The question was at which share of S replaced by Se the lattice parameter a of Mg2GaAgS4 (Pmn2_1) reached 8.328 Å, within 0.020 Å. We answered it with PBEsol calculations in VASP. The answer had to come from runs at 0, 37.5, 50, 87.5 and 100 %. Those were the only settings allowed.

At 50 %, the first run gave 8.214 Å.

The result fell short. We needed a second point, so we ran at 100 %. The value was 8.390 Å.

Fitting a straight line to the last two points gave about 82 %. At 87.5 %, the nearest available setting, the value was 8.340 Å.

This was within the tolerance. The search stopped.